The question is which of 16 crystals that contain copper has a mean nearest-neighbour distance of 2.5254 Å, within 0.0300 Å. The mean nearest-neighbour distance is calculated for one candidate at a time with PBE in SIESTA 5.4.2.

The mean atomic mass of each candidate is already known and is listed in the following table.

| candidate | structure | mean atomic mass (u) |
|---|---|---|
| ZrAl2Cu | P4/nmm | 52 |
| CuRh | P4/mmm | 83 |
| CoCuSiGe | Pm | 56 |
| CuAgPt2 | Heusler | 140 |
| KCu4S3 | P4/mmm | 49 |
| InCuPt | half-Heusler | 124 |
| Cu3Ir | Fm-3m | 96 |
| AlCuPt | P3m1 | 95 |
| CoCuPt | P3m1 | 106 |
| NiCu2Sn | F-43m | 76 |
| NbCu3S4 | P-43m | 51 |
| La2CuO4 | I4/mmm | 58 |
| ZnCuH3 | cubic perovskite | 26 |
| Li4Cu2GeSb | P-4m2 | 44 |
| Al2Cu5Ag | R-3m | 60 |
| MgCu2SiO4 | P-3m1 | 30 |

For crystals that contain copper, previous calculations indicate that the mean nearest-neighbour distance is mostly larger where the mean atomic mass is higher. The candidates are selected on this basis. The first calculation, for CuRh, yields a mean nearest-neighbour distance of 2.6542 Å. The result exceeds the target. The next candidate is therefore NiCu2Sn, whose mean atomic mass is lower at 76 u. Its result is 2.6351 Å. By a linear estimate, the target corresponds to a mean atomic mass of about 36 u. The candidate nearest to this, MgCu2SiO4 at 30 u, yields 1.8685 Å. A straight line through the two latest results reaches the target at a mean atomic mass near 69 u. With 60 u, Al2Cu5Ag is the nearest remaining candidate and gives 2.5126 Å. This crystal is therefore the one sought, and the search ends.